The aim here is to find the biaxial strain in the (001) plane at which MgSc2S4 (spinel) attains an in-plane stress of 0.852 GPa, to within 0.200 GPa. The in-plane stress is computed with PBEsol in VASP. It should be kept in mind that the calculations were restricted to -3, -1.5, +1.5 and +3 %.

A first calculation at -3 % gives a value of -2.325 GPa. The current value is too low, and the physics offers a clear guide here: more stretching needs more tensile stress. Following this, the search turns to +1.5 %, where the value is 0.983 GPa. This meets the target of 0.852 GPa within the tolerance, which concludes the search after two runs.